At which share of P replaced by As does the refractive index at 193 nm of MgP4 (P2_1/c) hit 2.44, within 0.05? We find out by running HSE06 calculations in VASP. Keep in mind that the calculations can only be done at 0, 12.5, 50, 75 and 100 %.

Our first run is at 100 %. It comes out at 1.78. The starting run used an end-of-range setting, and the result undershot. Only one side is left to try, so 50 % comes next, with a result of 2.28. The step helped but did not reach the target, so the next run goes further, to 12.5 %. It comes out at 2.54. Bottom line: no available setting meets the tolerance. The results for neighbours 12.5 % and 50 % sit on either side of 2.44. The nearer one is 12.5 %, at 2.54, and a straight-line fit between the two reaches the target at about 27 %.